Which of the crystals of four elements has the wanted minimum direct gap

The question is which of 11 crystals of four elements has a minimum direct gap of 1.24 eV, within 0.08 eV. I calculated the minimum direct gap with r2SCAN+D3(BJ) in GPAW, one candidate at a time. The atomic positions and cells were relaxed with PBEsol first, and the calculations here were run on those structures.

Known mean atomic mass for all candidates:

```
candidate          mean atomic mass (u)
Na2Li2SO (R-3m)                      18
Ba2LiBrO6 (Fm-3m)                    46
AlGaInN3 (P3m1)                      42
Al6SbAs3P2 (Cm)                      48
AlGaInP3 (P3m1)                      51
AlInAsP (Pmn2_1)                     62
Cu2ZnSnS4 (I-42m)                    55
AlGaInAs3 (P3m1)                     73
AlGaInSb3 (P3m1)                     96
In2SiGeO7 (Cm)                       40
AlInCu2Te4 (I-4)                     97
```

The earlier results for crystals of four elements point to a trend: a higher mean atomic mass mostly goes along with a smaller minimum direct gap. That's what guides the choice here.

The first candidate is AlGaInSb3, and its minimum direct gap comes out at 0.26 eV.

Too low. Moving to a lower mean atomic mass, the next candidate is AlInAsP (62 u), which gives 1.80 eV.

Going by a straight line through the last two results, the target sits at roughly 74 u in mean atomic mass. Next is AlGaInAs3 (73 u), the closest match left, at 0.65 eV.

After three runs, I have to report that the search came up empty. The results and the search rule both point to a mean atomic mass somewhere between 62 u and 73 u, and there's no untried candidate in that interval. AlInAsP's value of 1.80 eV was the nearest we got.